Search over biaxial strain in the (001) plane for the target minimum direct gap of Al2Ga2InP5 (I-4m2)

This search looks for the biaxial strain in the (001) plane at which the minimum direct gap of Al2Ga2InP5 (I-4m2) comes to 1.338 eV, within 0.005 eV, using PBEsol in SIESTA. We can run calculations only at -4.5, -3, -1.5 and 0 %.

We start at 0 % and obtain 1.255 eV.

An extreme setting gives the first value, and that value is too low. The search therefore continues on the one remaining side with -3 %, which returns 1.335 eV.

With the result inside the tolerance around the target of 1.338 eV, the search finishes after two runs.